### How we set the mean nearest-neighbour distance of HgTe (zinc blende) by changing the biaxial strain in the (001) plane

We used LAMMPS with Stillinger-Weber to work out which biaxial strain in the (001) plane gave HgTe (zinc blende) a mean nearest-neighbour distance of 2.7780 Å, allowing 0.0010 Å either way. Only the settings -4.5, -3, -1.5 and 0 % are admissible for the calculations.

At 0 %, the starting point, the calculation gave 2.7973 Å.

At this point the value was too high. We knew that stretching a crystal usually moves its atoms apart, so we moved to −1.5 %, which gave 2.7871 Å.

Going by a straight line through the two latest results, the target sat at roughly −2.8 %. The closest setting on offer was −3 %, which came out at 2.7778 Å.

That was within the tolerance, so we stopped there.